### The formation energy of crystals of space group Pm: locating a target value

Which of the 10 crystals of space group Pm has a formation energy of −1.025 eV/atom? A result within 0.060 eV/atom is accepted, and the formation energy is obtained for each candidate separately from SevenNet-l3i5 calculations in SevenNet 0.13.0.

The search is guided by the mean atomic mass, which is known for each candidate and given in the table below.

```
candidate    mean atomic mass (u)
Fe2TeS3                      55.9
Ni6Pd2Si3Ge                  60.2
Hg3PbTe2Se2                 152.8
Ga4In2As5P                   76.2
Zn6AlGa3O12                  37.3
YSc4In3N8                    45.3
NbPt4W6Mo                   172.7
LaYAl2O6                     37.8
Cu2AgSn                      88.4
PdPtIr2Si4                   99.8
```

Among crystals of space group Pm, a higher mean atomic mass has mostly been found to go with a higher formation energy. The choice of candidates is guided accordingly.

A first calculation is made for Fe2TeS3, giving −0.366 eV/atom. This is too high, so a crystal with a lower mean atomic mass is taken next: LaYAl2O6, whose mean atomic mass is 37.8 u. It gives −3.052 eV/atom. A straight line through the last two results puts the target at a mean atomic mass of about 51.5 u. Of the remaining candidates, YSc4In3N8 comes nearest (45.3 u), and it gives −1.061 eV/atom. The crystal sought has thus been found, after three runs.